# Distance to the site's neighbours of TiO (P-62m) tuned by share of Ti replaced by Pb

Goal: a distance to the site's neighbours of 2.2185 Å (within 0.0600 Å) for TiO (P-62m), to be reached by adjusting the share of Ti replaced by Pb. All runs used PBEsol in the unnamed code. Settings available for the runs: 0, 5.56, 11.11 and 16.67 %. Nothing in between could be run.

The first run, at 5.56 %, gave 2.3705 Å.

Too high. With only one point the direction was not known, so a second run followed at 16.67 %, giving 2.4930 Å.

The change went away from the target. Reversed to 0 %, which gave 2.0815 Å.

Neither 0 % nor 5.56 % gave a result within the tolerance, although the target of 2.2185 Å fell between them and no setting lay between the two. The nearest result was 2.0815 Å, from 0 %. Interpolating linearly between them gave an estimate of about 2.6 %.